Question: which biaxial strain in the (100) plane brings the volume per atom of CoPdSi2 (P2_1) to 12.723 Å³, within 0.020 Å³? We use PBE calculations in CP2K 2026.2 to find out. The available settings are 0, +1, +2 and +3 %. No other values can be used.

At 0 %, the first run gives 12.617 Å³.

The value so far is too low. Since stretching a crystal usually gives it more volume, we move to +2 %. It gives 12.827 Å³.

We draw a straight line through the last two results. It meets the target at about +1.0 %. We run at +1 %, the closest setting we have, and get 12.716 Å³.

We are close enough to 12.723 Å³ now, so we stop. In total we made three runs.

All runs are collected in the following table, in the order in which they were made.

```
strain (%)  volume per atom (Å³)
0                         12.617
2                         12.827
1                         12.716
```